We want to know the pressure for which the minimum direct gap of Al4SbAs3 (R3m) comes to 1.211 eV within 0.020 eV. Calculations with r2SCAN, carried out in VASP 6.6.1, will tell us. Keep in mind that runs are available only at 0, 2, 4 and 8 GPa, so the answer has to be one of these values.

As a starting point we take 8 GPa, and the result is 1.509 eV. Since the first run already sat at an end of the range and came out too high, the search can only move the other way. 4 GPa gives 1.389 eV. A linear estimate from the last two runs puts the target at roughly -1.9 GPa. The nearest setting available is 0 GPa, which gives 1.202 eV. Since the value now falls within the tolerance, no further runs are needed, and the search finishes after three runs.